The question is which of 9 crystals of space group P-31m that contain oxygen has a maximum zone-centre phonon frequency without LO shift of 711.88 cm⁻¹, within 5.00 cm⁻¹. We calculate the maximum zone-centre phonon frequency without LO shift one candidate at a time with PBEsol in VASP.

Here is the bulk modulus of each candidate, taken from earlier calculations:

```
candidate,bulk modulus (GPa)
CdBi2O6,102.22
CaTa2O6,111.65
SnSb2O6,102.56
CaSb2O6,105.21
SrSb2O6,98.34
BaSb2O6,93.54
HgAs2O6,138.81
PbAs2O6,124.42
Ta2PbO6,104.11
```

Among crystals of space group P-31m that contain oxygen, those with a higher bulk modulus mostly have a higher maximum zone-centre phonon frequency without LO shift as well, judging by earlier results. That shapes which candidate we try. Starting with SnSb2O6, we get a maximum zone-centre phonon frequency without LO shift of 630.87 cm⁻¹. Since the value is too low, we try PbAs2O6, which has a higher bulk modulus of 124.42 GPa. Result: 712.92 cm⁻¹. So this is the one, and the search ends here.